The question is which of 8 crystals of space group I4_1md comes within 0.10 eV of a c-axis Drude plasma energy of 2.55 eV. Calculations with r2SCAN in the unnamed plane-wave code check one candidate at a time. Earlier calculations supply the volumes per atom listed here for all candidates.

| candidate | volume per atom (Å³) |
|---|---|
| TiMoC | 12.9 |
| ZrMoC | 14.8 |
| WMoC | 12.3 |
| TiMoSi | 16.2 |
| VMoN | 11.1 |
| WMoN | 12.0 |
| TiWN | 11.9 |
| TiMoN | 12.0 |

In crystals of space group I4_1md, a larger volume per atom usually comes with a lower c-axis Drude plasma energy, according to earlier results. The search relies on this.

1. The candidate WMoC goes first and gives 4.56 eV.
2. That is too high, so the next candidate has a larger volume per atom: TiMoSi, at 16.2 Å³. It gives 1.97 eV.
3. By a straight line through the last two results, the target lies near a volume per atom of 15.3 Å³. Closest among those left is ZrMoC with 14.8 Å³, and it gives 2.18 eV.
4. Since the value is too low, we choose TiMoC, whose volume per atom is smaller at 12.9 Å³. Its result is 2.47 eV.

This crystal is the one the search looks for, and the search ends after four runs.